At which biaxial strain in the (110) plane does the mean nearest-neighbour distance of V (bcc) come to 2.545 Å, within 0.001 Å? We answer this with PBEsol calculations in Quantum ESPRESSO. The workflow supports runs at 0, +0.5, +1 and +1.5 % and at no other settings.

The starting point is 0 %, with a result of 2.561 Å. A first run at the outermost setting gave a value that was too high. The only way to go from there is toward the other end, so we tried +1 % next and got 2.546 Å. This meets the target of 2.545 Å within the tolerance, so no further runs are needed.